## Tuning the band gap of HfPtGe (half-Heusler) by strain along [001] under uniaxial stress

Calculations with HSE06@PBE, carried out in GPAW 26.7.0, are used to find the strain along [001] under uniaxial stress at which HfPtGe (half-Heusler) has a band gap of 1.283 eV, to within 0.005 eV. The crystal structures had previously been relaxed with PBEsol. At settings other than 0, +0.8, +1.6 and +2.4 %, no runs could be done.

The search begins at 0 %, where the result is 1.386 eV. The value from the first run is too high, and that run used the extreme setting. Accordingly, the search continues on the one remaining side with +1.6 %, which gives 1.318 eV. A linear estimate from the last two results places the target near +2.42 %. The run is made at +2.4 %, the closest available setting, and yields 1.284 eV. Since this value satisfies the tolerance, the search terminates after three runs.